Goal: find which of 13 crystals of space group C2/m has a minimum direct gap of 1.6 eV, within 0.1 eV. We calculate the minimum direct gap one candidate at a time with WC in SIESTA 5.4.2. The structures come from an earlier relaxation with PBE, a different method from the one used here.

The table below gives the mean atomic mass, known in advance, for each candidate.

| candidate | mean atomic mass (u) |
|---|---|
| Sr2InSbN4 | 58 |
| ZrHfTi2O8 | 41 |
| Ga3AlN4 | 37 |
| YAlSi2O7 | 26 |
| Zr2N2O | 45 |
| Al2O3 | 20 |
| ZrHfSn2O8 | 53 |
| Mg2As2O7 | 28 |
| YScSi2O7 | 27 |
| AlInCu2O4 | 42 |
| ZrHfSi2O8 | 38 |
| Sr2MgB2O6 | 29 |
| LiNbO3 | 30 |

Within crystals of space group C2/m, earlier results show that a higher mean atomic mass mostly means a smaller minimum direct gap. The search relies on this rule for these crystals only.

Starting candidate Sr2MgB2O6. Result: 4.5 eV. Too high. We pick ZrHfSn2O8 with a higher mean atomic mass of 53 u and obtain 1.8 eV. The linear estimate from the last two results points to a mean atomic mass near 55 u. The closest remaining candidate is Sr2InSbN4, at 58 u. Result: 0.5 eV. The search stops here after three runs. The results so far and the search rule put the wanted mean atomic mass between 53 u and 58 u, but none of the untried candidates falls in that range. The closest result is 1.8 eV for ZrHfSn2O8.